The pressure at which Sr2HfSnO6 (P4/mmm) reaches the wanted band gap

I looked for the pressure at which Sr2HfSnO6 (P4/mmm) has a band gap of 4.53 eV, within 0.04 eV. The runs used LDA in VASP. Keep in mind that the settings are limited to 0, 3, 6, 9 and 12 GPa.

I started at 0 GPa. That gave 3.84 eV. The first run used a setting at one end of the range, and its value was too low. So only settings on one side are left. Next I tried 6 GPa. It gives 4.21 eV.

Drawing a straight line through the last two points gives about 11.2 GPa. The closest I could run was 12 GPa, which gave 4.54 eV. This lies within the tolerance of the target. The search took three runs.

For reference, this is the full list of runs in the order they were done.

```
pressure (GPa)  band gap (eV)
0                        3.84
6                        4.21
12                       4.54
```